The question was at which share of Ga replaced by Gd the lattice parameter a of Ga2O3 (R-3c) reaches 5.841 Å, within 0.040 Å. I answered it with PBEsol calculations in the unnamed plane-wave code. Runs are possible at 0, 25, 50, 75 and 100 % and at no setting in between.

The run at 0 % came first, with 5.000 Å. Because the starting run was at the edge of the settings and fell short, the candidates narrowed to one side. Running 25 % gave 5.213 Å. The last two runs, joined by a straight line, point to roughly 99 %. I used 100 %, the closest available, and it gave 5.860 Å. With that, the target of 5.841 Å is met within the tolerance, and the search is done.